At which biaxial strain in the (111) plane does the volume per atom of CsCdF3 (cubic perovskite) come to 19.43 Å³, to within 0.04 Å³? Calculations with PBE in Quantum ESPRESSO are used to find out. Only the settings 0, +1, +2 and +3 % can be run.

The first run, at 0 %, gives 18.95 Å³.

Given that the present value is too low and that stretching a crystal usually gives it more volume, the appropriate next setting is +2 %. It gives 19.34 Å³.

The result moved toward the target without reaching it, so the setting is taken further to +3 %, giving 19.55 Å³.

No setting satisfies the tolerance. The neighbouring settings +2 % and +3 % bracket the target of 19.43 Å³, and of these +2 % comes closest, with 19.34 Å³. Interpolating linearly between them places 19.43 Å³ at about +2.4 %.